## Selecting from films that contain silicon a crystal of given work function

The task is to find one of 15 films that contain silicon whose work function is 4.774 eV, within 0.060 eV. The work function is obtained from calculations with r2SCAN in the unnamed plane-wave code, made for a single candidate at a time.

The table below gives the mean nearest-neighbour distance of every candidate, taken from earlier calculations.

| candidate | crystal structure | film | mean nearest-neighbour distance (Å) |
|---|---|---|---|
| ZrTiSi2(010) | – | 8 Å, Zr at the surface | 2.6450 |
| NbSi2(11-20) | P6_422 | 4.0 Å | 2.5192 |
| WSiGe(010) | Pmmn | 12.1 Å | 2.5915 |
| Pd5PtSi3(010) | Amm2 | 22.2 Å | 2.4269 |
| ThCu2Si2(100) | P4/nmm | 8.2 Å | 2.5004 |
| Si3Ge6SnPb2(10-10) | P31m | 18.7 Å | 2.5000 |
| Zr2Ti3Si10(001) | – | 11 Å, Zr at the surface | 2.5407 |
| NiIrSi2(010) | Pmc2_1 | 17.9 Å | 2.3134 |
| Ni2PtRuSi2Ge2(010) | – | 12 Å, Ru at the surface | 2.3317 |
| TiSiGe(001) | P2/c | 9.0 Å | 2.5228 |
| CoNi2Si6(100) | I4/mmm | 3.8 Å | 2.2494 |
| Zr2WSi2(100) | P4/mbm | 13.3 Å | 2.5731 |
| NiPtSi2(010) | Pmc2_1 | 17.6 Å | 2.3149 |
| ZrTaIr2Si2(100) | Pmn2_1 | 7.8 Å | 2.4488 |
| Co2SiSn3(101) | – | 8 Å, Si at the surface | 2.4600 |

Earlier results for films that contain silicon show that those with a larger mean nearest-neighbour distance mostly have a smaller work function. This guides the choice among the candidates. The first candidate is Pd5PtSi3(010), whose work function comes out as 4.678 eV. To raise the result, a crystal with a smaller mean nearest-neighbour distance is chosen, namely NiPtSi2(010) at 2.3149 Å, and it yields 4.713 eV. This is too low, so a crystal with a smaller mean nearest-neighbour distance comes next: NiIrSi2(010), whose mean nearest-neighbour distance is 2.3134 Å. It gives 4.718 eV. That agrees with 4.774 eV within the tolerance, so this crystal is the one we were looking for.